We look for the uniaxial strain along z that gives Ti (hcp) a shortest interatomic distance of 2.842 Å, within 0.002 Å. Each run is an r2SCAN calculation in the unnamed plane-wave code. Runs were possible at a fixed set of settings only. These were -1.63, -1.03, 0, +0.44 and +0.63 %.

The search begins at 0 %, with a result of 2.872 Å. The search tries -1.63 % next and gets 2.843 Å. The reason for this choice is simple. The value was too high, and stretching a crystal usually moves its atoms apart. The target is reached, and the search ends after two runs.